Calculations with PBEsol in the unnamed plane-wave code are carried out at several values of the pressure until the effective electron mass of Li4GeCO6 (C2) lies within 0.01 mₑ of 1.37 mₑ. Results can be obtained at 0, 4, 8, 12 and 16 GPa and at no other setting.

The initial run is made at 0 GPa and gives 1.27 mₑ.

The search began at the end of the range. That first value was too low. So the remaining settings all lie on one side. Next comes 4 GPa, which gives 1.37 mₑ.

That result lies within the tolerance, and the search is complete.